Question: which of 8 crystals with the antifluorite structure has a band gap of 2.08 eV, within 0.08 eV? The band gap is calculated for one candidate at a time, with PW91 in SIESTA.

Each candidate already has a calculated mean nearest-neighbour distance. These are:

| candidate | mean nearest-neighbour distance (Å) |
|---|---|
| Ga2Pt | 2.613 |
| K2Se | 3.327 |
| Mg2Sn | 2.957 |
| Rb2Se | 3.466 |
| Na2Se | 2.972 |
| Rb2S | 3.377 |
| Mg2Ge | 2.792 |
| Mg2Pb | 2.999 |

For crystals with the antifluorite structure, earlier results link a larger mean nearest-neighbour distance with a larger band gap in most cases. Candidates are picked with this in mind. The first calculation, for Ga2Pt, gives 0.00 eV. The result lies below the target. The next candidate therefore has a larger mean nearest-neighbour distance: K2Se, at 3.327 Å, which gives 2.25 eV. The result is above target. Next comes Na2Se, whose mean nearest-neighbour distance is smaller at 2.972 Å, and it gives 2.10 eV. This crystal fits the target, and the search ends after three runs.